Runs with r2SCAN in the unnamed code were used to locate the pressure at which the basal-plane product of resistivity and mean free path of Ru (hcp) equals 5.16 ×10⁻¹⁶ Ω m² to within 0.01 ×10⁻¹⁶ Ω m². The set of possible settings is fixed: 0, 4, 8, 12 and 16 GPa.

A first calculation at 12 GPa returns 5.03 ×10⁻¹⁶ Ω m². Too low, and one result says nothing about the direction. The next run, at 8 GPa, gives 5.07 ×10⁻¹⁶ Ω m². From the last two runs, a linear estimate lands at about −1.0 GPa. At 0 GPa, the closest setting available, the result is 5.16 ×10⁻¹⁶ Ω m². That result is within the tolerance of the target, which ends the search.

All runs mentioned so far are collected below in the order they were run.

```json
[
  {"pressure (GPa)": 12, "basal-plane product of resistivity and mean free path (×10⁻¹⁶ Ω m²)": 5.03},
  {"pressure (GPa)": 8, "basal-plane product of resistivity and mean free path (×10⁻¹⁶ Ω m²)": 5.07},
  {"pressure (GPa)": 0, "basal-plane product of resistivity and mean free path (×10⁻¹⁶ Ω m²)": 5.16}
]
```